# Setting number of layers to obtain a target mean nearest-neighbour distance for ZrTe2 (CdI2 type)

The aim was to find the number of layers at which the mean nearest-neighbour distance of ZrTe2 (CdI2 type) reached 2.898 Å, within 0.001 Å. Calculations with PBE+D3(BJ) in VASP 6.6.1 were used to answer this. Calculations could be carried out only at 1, 2, 3 and 5 layers.

The first run, at 5 layers, gave 2.889 Å. A value that was too low came from the first run, which had used the setting at the end of the range. The search therefore continued with 3 layers on the only side left, and this run gave 2.890 Å. The direction was right but the distance too short, so 1 layer was tried next and gave 2.898 Å. This value was accepted as within the tolerance, which ended the search.